## Setting the lattice parameter c of GaAlAs2 (P3m1) by pressure

The aim here is to find the pressure at which GaAlAs2 (P3m1) has a lattice parameter c of 6.4205 Å, give or take 0.0090 Å. Each run uses PBEsol+D3(BJ) in VASP 6.6.1. The available settings are limited to 0, 2, 4 and 8 GPa.

First up is 0 GPa, giving 6.5229 Å. The value so far is too high. Since pressure usually shortens the lattice parameters, the next run uses 4 GPa, which gives 6.4259 Å. That falls within tolerance, which finishes the search in two runs.